Among 14 crystals of three elements, a crystal with an elastic constant C11 of 486.4 GPa, within 10.0 GPa, was sought. Candidates were calculated one after another using PET-OMat-S in UPET 0.3.1. The following values of mean nearest-neighbour distance, one per candidate, came from earlier calculations.

```
candidate         structure  mean nearest-neighbour distance (Å)
Mn2TeS                  R3m                                2.499
GdYN2                 P-6m2                                2.340
LaPbBi2              P4/mmm                                3.513
Pt4GeTe5               R-3m                                2.796
Sc3BBi                Pm-3m                                2.540
LuFeTe3    cubic perovskite                                2.787
Hf2AgSb3              P-4m2                                2.931
ScInN2               P4/mmm                                2.303
LiCdBi               P4/nmm                                3.043
MoTe2O9              P4/mmm                                1.907
Na6MnCl8              Fm-3m                                2.709
MgInAg2             Heusler                                2.924
Al2CoNi             Heusler                                2.489
Al3AuRu2             P4/mmm                                2.595
```

Earlier results for crystals of three elements showed that those with a larger mean nearest-neighbour distance mostly had a lower elastic constant C11. This guided the choice of candidates.

Sc3BBi was calculated first and gave 182.6 GPa. Since the last result fell short of the target, MoTe2O9 was tried next, as its mean nearest-neighbour distance of 1.907 Å was smaller. It gave 488.6 GPa. With a result within the tolerance around the target of 486.4 GPa, this crystal was taken as the match after two runs.